**Screening crystals of three elements by volume per atom**

Using SevenNet-l3i5 in SevenNet 0.13.0, we calculate the volume per atom of 10 crystals of three elements one at a time until one reaches 14.129 Å³, within 0.900 Å³.

Our starting point is the mean atomic mass of each candidate, listed below.

| candidate | mean atomic mass (u) |
|---|---|
| HfSiC2 (P3m1) | 58 |
| RbKBr2 (P4/mmm) | 71 |
| TiTaO4 (P2_1/c) | 49 |
| TiSnC2 (R-3m) | 48 |
| CsSnI3 (cubic perovskite) | 126 |
| W3Si4Ge2 (Fmm2) | 90 |
| Au8Sb3As (P4mm) | 168 |
| ZrHf3Se8 (I-42m) | 105 |
| Li2ZnCl4 (spinel) | 32 |
| Zr6As5C (C2/m) | 78 |

Earlier results on crystals of three elements point to a trend: where the mean atomic mass is higher, the volume per atom is mostly larger. This trend guides the choice.

1. First we calculate TiSnC2, which gives a volume per atom of 11.739 Å³.
2. We need a higher value, so we choose HfSiC2, with a higher mean atomic mass of 58 u. Its result is 13.286 Å³.

The result lies within the tolerance of the target, which makes this the crystal we seek.